A hunt through films that contain iodine for a target electron affinity

Among 12 films that contain iodine, we calculate the electron affinity of one candidate at a time with r2SCAN in VASP 6.6.1, looking for one within 0.1 eV of 2.7 eV. The crystal structures were relaxed beforehand with PBEsol, a different method from the one used for these values. From previous calculations, the candidates have these values of band gap:

| candidate | crystal structure | film | band gap (eV) |
|---|---|---|---|
| PtI2(110) | P2_1/c | 10.3 Å | 0.686 |
| Ba3ICl5(10-10) | – | 14 Å, I at the surface | 4.007 |
| AgIO4(100) | I-42m | 5.2 Å | 1.257 |
| AgBiPI(11-20) | R3m | 8.1 Å | 0.864 |
| Cs2SnI6(111) | Fm-3m | 13.3 Å | 0.570 |
| MgZnPI(11-20) | P3m1 | 8.5 Å | 2.056 |
| AgAsPI(110) | Pmm2 | 5.5 Å | 0.546 |
| Cd2PI(11-20) | R3m | 4.3 Å | 2.604 |
| KNaI2(11-20) | R-3m | 9.4 Å | 4.176 |
| CsI(001) | rock salt | 11.4 Å | 4.626 |
| Cs2TeI6(111) | Fm-3m | 20.1 Å | 1.571 |
| CsPbI3(010) | Pnma | 4.8 Å | 3.511 |

Earlier results for films that contain iodine offer a useful guide: those with a larger band gap mostly have a smaller electron affinity. We start with KNaI2(11-20), which comes out at 1.6 eV. Since the value falls short, we look for a smaller band gap and choose Cd2PI(11-20), with 2.604 eV. Its result is 3.2 eV. A linear estimate from the last two results points to a band gap near 3.095 eV. Of those still untested, CsPbI3(010) is closest at 3.511 eV, and it comes out at 2.7 eV. That settles it: this crystal is the one we were after.